This section finds the pressure at which the volume per atom of BaHg (CsCl type) comes to 35.27 Å³, within 0.08 Å³, using calculations with r2SCAN in VASP. Calculations are available only at 0, 0.5, 1 and 1.5 GPa.

The calculation at 0 GPa, the first in the series, gives 35.90 Å³.

The value found up to this point is too high. Pressure lowers the volume per atom, so the search moves to 0.5 GPa, where the result is 35.29 Å³. Since the value is now within the tolerance, no further runs are needed. The search took two runs in all.